Determination of the biaxial strain in the (0001) plane at which ZnCdSe2 (P3m1) attains a specified density

For ZnCdSe2 (P3m1), the biaxial strain in the (0001) plane is to be found at which the density equals 5.53 g/cm³ within 0.01 g/cm³. Runs are made with PET-OMat-S+D3(BJ) in UPET. Calculations are available only at the settings -3.6, -2.4, -1.2 and 0 %.

Starting at 0 %, the calculation yields 5.44 g/cm³. A value that is too low has been obtained up to this point. Given that stretching a crystal usually lowers its density, the next run is made at -1.2 %. The result is 5.53 g/cm³. Agreement with the target within the tolerance is reached, and the search is closed, two runs having been made.